## Selection by electron affinity among films that contain sulfur

Target for this search: an electron affinity of 2.42 eV, within 0.10 eV, among 15 films that contain sulfur. The candidates are calculated one by one with PBE in Quantum ESPRESSO.

From previous calculations, the following values of the band gap are known for the candidates.

```
candidate          crystal structure    film  band gap (eV)
ZnHg2Se2S(010)                    Cm   6.3 Å           1.05
Ba4In2Te2S5(100)              P4/mbm  12.7 Å           2.06
CaBe2CS(11-20)                  P3m1   6.9 Å           1.95
Ba2ScTaS6(11-20)                 R-3  10.6 Å           0.95
K2TaAgS4(010)                   Fddd  13.5 Å           1.99
ZnBe3Te2S2(11-20)                R3m   9.6 Å           1.79
Cd3Se2S(100)                   I-4m2   8.6 Å           1.40
Cs2S3(100)                    Cmc2_1   3.9 Å           1.53
Mg2SO(110)                    P4/mmm   9.7 Å           3.15
Pb3TeSeS(010)                   Imm2   6.3 Å           1.30
Rb2S(111)               antifluorite   9.0 Å           1.71
TiTl2As2S6(10-10)                P-3   5.7 Å           0.95
TiSnS4(110)                     Imma   5.1 Å           0.87
PbS(001)                   rock salt  15.0 Å           0.87
PdPtS2(100)                     P2/m   9.2 Å           0.18
```

Earlier results for films that contain sulfur show that those with a larger band gap mostly have a smaller electron affinity. This trend guides the choice of candidates here.

The first calculation, for Ba4In2Te2S5(100), yielded 2.85 eV. Too high. Following the rule of thumb, Mg2SO(110) was chosen next for its larger band gap of 3.15 eV, and it gave 2.43 eV. The result matches the target of 2.42 eV, so this is the crystal that was looked for. The search took two runs.